Tuning the transverse speed of sound of ZrTe (NiAs type) through the share of Te replaced by Se

Here is our question. At which share of Te replaced by Se does the transverse speed of sound of ZrTe (NiAs type) reach 3.047 km/s, within 0.020 km/s? We answer it with PBEsol calculations in the unnamed code. Keep in mind that only a few settings are available. They are 0, 33.3, 50, 83.3 and 100 %.

The first run is at 100 %. It gives 3.296 km/s.

The first run sat at one end of the range of settings, and its result came out too high. That leaves settings on one side only. The next run, at 50 %, gives 3.037 km/s.

That is what we wanted. The target of 3.047 km/s is reached within the tolerance, and the search ends after two runs.